### Searching crystals of four elements for a wanted minimum direct gap

This entry follows a search through 8 crystals of four elements for a minimum direct gap of 1.870 eV, within 0.080 eV. Each candidate is calculated in turn with PBEsol, using Quantum ESPRESSO.

From earlier calculations, the candidates have the following values of formation energy:

\begin{tabular}{lrr}
\hline
candidate & structure & formation energy (eV/atom) \\
\hline
KYHf2O6 & P4/mmm & -3.25 \\
Al4GaAs3P2 & I-4m2 & -0.45 \\
Li16Ta2As8O & R-3 & -0.76 \\
BaCaTi2O6 & Imm2 & -3.21 \\
Y2Ga3InN6 & P31m & -0.70 \\
Sr2MgWO6 & I4/m & -2.85 \\
MgScGaO4 & R3m & -2.76 \\
Li2LaAlO4 & C2/m & -2.51 \\
\hline
\end{tabular}

Since earlier results for crystals of four elements show a higher formation energy mostly going with a smaller minimum direct gap, the search follows that pattern when choosing candidates.

The first candidate is Al4GaAs3P2, with a minimum direct gap of 1.420 eV. That is too low, so next comes a crystal with a lower formation energy: Li16Ta2As8O, at −0.76 eV/atom. It gives 1.774 eV. Since that is too low, we pick Li2LaAlO4, whose formation energy is lower at −2.51 eV/atom. Its result is 3.060 eV. This search comes up empty. The results from three runs and the selection rule put the wanted formation energy between −2.51 eV/atom and −0.76 eV/atom, and no remaining candidate has a value in that span. For reference, the closest was Li16Ta2As8O at 1.774 eV.